Goal: a mean nearest-neighbour distance of 1.9393 Å for ScAlGaInO6 (R3), within 0.0030 Å, set by biaxial strain in the (0001) plane. All runs are PBEsol calculations in VASP. Permitted settings for the runs are -3, -1.5, 0, +1.5 and +3 %. Intermediate values are not available.

Run 1 is at 0 %: 1.9652 Å.

The value is too high. Since stretching a crystal usually moves its atoms apart, the next run uses −3 %, which gives 1.9395 Å.

This is close enough to 1.9393 Å. The search is complete.